Here is our question. At which biaxial strain in the (0001) plane does the mean nearest-neighbour distance of Zn4GaInO7 (P6_3/mmc) reach 2.0060 Å, within 0.0005 Å? We answer it with MACE-MPA-0 calculations in MACE 0.3.16. Only the following settings can be chosen for a run: -2.4, -1.2, 0, +1.2 and +2.4 %.

We begin at 0 %. The first run gives 2.0029 Å.

The current value is too low. Here the physics helps, since stretching a crystal usually moves its atoms apart. The next setting is therefore +1.2 %. It gives 2.0047 Å.

Let us use a straight line through the last two results. It suggests about +2.1 %. The closest setting we can run is +2.4 %. The result there is 2.0060 Å.

This value lies within the tolerance. The search ends after three runs.